Effect of biaxial strain in the (0001) plane on the mean nearest-neighbour distance of InCuSi2O6 (R3)

Sought here is the biaxial strain in the (0001) plane at which InCuSi2O6 (R3) attains a mean nearest-neighbour distance of 1.8291 Å, within 0.0007 Å, as calculated with PBEsol in VASP. For this search, the permitted settings are -0.5, 0, +0.5 and +1 % and no others.

At +1 %, the first run gives 1.8432 Å. So far the value is too high. Since stretching a crystal usually moves its atoms apart, the next setting lies on the side that corrects this, and 0 % gives 1.8338 Å. Drawing a straight line through the last two results puts the target near -0.50 %, so the next run is at -0.5 %. It gives 1.8294 Å. That is close enough to 1.8291 Å, so the search stops after three runs.